We want to find the strain along [0001] under uniaxial stress at which the effective hole mass of Si7GeC8 (P3m1) reaches 0.633 mₑ, within 0.007 mₑ. We answer this with calculations using PBE in VASP 6.6.1. The runs are limited to -2.25, -1.5, -0.75 and 0 %.

At 0 %, the first run gives 0.617 mₑ.

The search started at one end of the range, and the result was too low. That leaves only the settings on one side. I chose −1.5 % for the next run. The result was 0.660 mₑ.

The last two runs give a linear estimate of about −0.56 %. The nearest available setting is −0.75 %. It gives 0.634 mₑ.

This is within the tolerance of the target, so the search ends.